**Finding the biaxial strain in the (111) plane that gives GaCo (CsCl type) a target density**

For GaCo (CsCl type) we ask which biaxial strain in the (111) plane gives a density of 9.27 g/cm³ within 0.02 g/cm³. The answer comes from a series of PBEsol calculations carried out in Quantum ESPRESSO 7.5. Keep in mind that runs are possible only at -1.5, -0.75, 0, +0.75 and +1.5 %.

The first run, at 0 %, gives 9.35 g/cm³.

The current value is too high, and since stretching a crystal usually lowers its density, we choose +1.5 % for the next run. It yields 9.16 g/cm³.

A linear estimate from the last two runs puts the target near +0.63 %. We run at +0.75 %, the closest available setting, and get 9.26 g/cm³.

This matches the target of 9.27 g/cm³ within the tolerance, so the search stops after three runs.